This section seeks the thickness of a film with (10-10) faces at which Zr2AlN (P6_3/mmc) attains a density of states near the Fermi level of 0.71 states/eV per atom, to within 0.01 states/eV per atom, using PBEsol as implemented in Quantum ESPRESSO. Calculations are available only at 5.6, 8.4, 11.2 and 14 Å, so the answer can be given only in terms of these settings.

Starting at 5.6 Å, the first run returns 0.76 states/eV per atom.

With the first run at one end of the range producing a value that was too high, only settings lying on one side were left to examine. Of these, 8.4 Å came next, and the result was 0.71 states/eV per atom.

This lies within the tolerance of the target, and the search therefore ends here.